The strain along [001] under uniaxial stress at which the uniaxial stress of ZnCdHg2Te4 (Pmm2) reaches -0.639 GPa, within 0.060 GPa, is determined from calculations with r2SCAN in VASP 6.6.1. The set of settings for which runs are possible is limited to -2.4, -1.2, +1.2 and +2.4 %.

Starting at +1.2 %, the calculation yields 0.332 GPa. Because more stretching needs more tensile stress, and the current value is too high, the search was moved to -1.2 %. There, -0.314 GPa was obtained. The straight line through the two latest values crosses the target at roughly -2.4 %. Accordingly, -2.4 % is chosen as the nearest available setting, and -0.606 GPa is obtained. The result therefore agrees with the target of -0.639 GPa within the tolerance, so no further runs were made. In total, three runs were required.

For reference, the full sequence of runs is provided in the table that follows.

```
strain (%)  uniaxial stress (GPa)
1.2                         0.332
-1.2                       -0.314
-2.4                       -0.606
```